The question here is at which biaxial strain in the (001) plane the mean nearest-neighbour distance of La2AlRuO6 (I4/m) reaches 2.011 Å, within 0.001 Å. Calculations with PBEsol in Quantum ESPRESSO 7.5 are used to answer it. Only the settings -1, -0.5, 0, +0.5 and +1 % were available for the runs.

At 0 %, the first run yields 2.018 Å. It is known that stretching a crystal usually moves its atoms apart. With the present value too high, the next run therefore uses -1 %, which yields 2.011 Å. Here the tolerance is met, and the search stops after two runs in total.